**Finding a target change in volume per atom among antimony-doped crystals**

You wanted to know which of the 14 antimony-doped crystals has a change in volume per atom of −0.879 %, within 0.200 %. Since the change in volume per atom has to be calculated for one candidate at a time, I ran them one after another with PBE+D3(BJ) in the unnamed code. Each candidate's distance to the site's neighbours was already available from earlier calculations, and the table below lists them.

| candidate | crystal structure | defect | mean distance to neighbours (Å) |
|---|---|---|---|
| Pt2Se3S | P3m1 | Sb-doped, cell of 36 atoms | 2.630 |
| TaW3Te2S6 | P3m1 | Sb-doped, cell of 36 atoms | 3.007 |
| W3MoS8 | Imm2 | Sb-doped, cell of 48 atoms | 2.546 |
| Mo4Se5S3 | Cm | Sb-doped, cell of 24 atoms | 2.653 |
| MgZnH4O4 | C2/m | Sb-doped, cell of 40 atoms | 2.367 |
| La4Te3S3 | R3m | Sb-doped, cell of 30 atoms | 3.190 |
| ZrGeTe4 | Cmc2_1 | Sb-doped, cell of 36 atoms | 2.930 |
| Ta3NbSeS7 | P3m1 | Sb-doped, cell of 48 atoms | 2.957 |
| PdBi2 | I4/mmm | Sb-doped, −1.2% biaxial strain in the (001) plane, cell of 27 atoms | 3.326 |
| Sn4Se3S5 | Cm | Sb-doped, cell of 24 atoms | 2.987 |
| In4Te2SeS | P3m1 | Sb-doped, cell of 32 atoms | 2.790 |
| Ge5Se3S7 | P3m1 | Sb-doped, cell of 60 atoms | 2.690 |
| Mo4TeSe4S3 | Cm | Sb-doped, cell of 24 atoms | 2.760 |
| Pt3Se4S2 | P3m1 | Sb-doped, cell of 36 atoms | 2.641 |

In earlier results for antimony-doped crystals, the ones with a larger distance to the site's neighbours mostly have a smaller change in volume per atom, so I picked candidates with that in mind.

The search began with Sb-doped Pt2Se3S, at 0.675 %.

Being too high, the result pointed to a crystal with a larger distance to the site's neighbours. That was Sb-doped Mo4TeSe4S3, at 2.760 Å, with a result of 0.975 %.

Sb-doped Mo4TeSe4S3 did not behave as the rule of thumb suggested and moved the result away from the target. Evidently the distance to the site's neighbours is not the whole story, and I kept going. To bring the value down, the next candidate needed a larger distance to the site's neighbours, so I took Sb-doped Sn4Se3S5 (2.987 Å), which gave 0.601 %.

That is too high, so next I took a crystal with a larger distance to the site's neighbours: Sb-doped La4Te3S3, whose distance to the site's neighbours is 3.190 Å. It gave −0.899 %.

That makes this crystal the one being looked for, and the search stops here.